Search among crystals that contain zinc for a given elastic constant C44

This entry records a search among 11 crystals that contain zinc for one with an elastic constant C44 of 96 GPa, to within 2 GPa. Candidates are calculated one after another using r2SCAN+D3(BJ) in the unnamed plane-wave code. The table below lists the volume per atom of the candidates, taken from previous calculations.

| candidate | structure | volume per atom (Å³) |
|---|---|---|
| ZnHgSeS | R3m | 23.84 |
| Zn3CdS4 | P-43m | 20.60 |
| Zn2Cd4TeS5 | P3m1 | 24.50 |
| Sc2ZnO4 | spinel | 11.75 |
| Zn3CdTe4 | P-43m | 29.61 |
| ZnGaIn3CdO8 | R3m | 12.59 |
| Sc3ZnGaCdO8 | R3m | 11.95 |
| Zn2Hg2TeSe2S | R3m | 26.21 |
| ZnHgTeSe | R3m | 28.49 |
| ZnI2 | P4_2/nmc | 36.11 |
| Zn3TeS2 | I-4m2 | 21.98 |

Earlier results for crystals that contain zinc show that those with a larger volume per atom mostly have a lower elastic constant C44. This trend guides the choice of candidates here.

The search began with Zn2Hg2TeSe2S. Its elastic constant C44 came out as 17 GPa. As the value is too low, the search moved to a smaller volume per atom, choosing Sc2ZnO4 (11.75 Å³). The calculation gave 96 GPa. This identifies the crystal in question, and no further candidates were examined.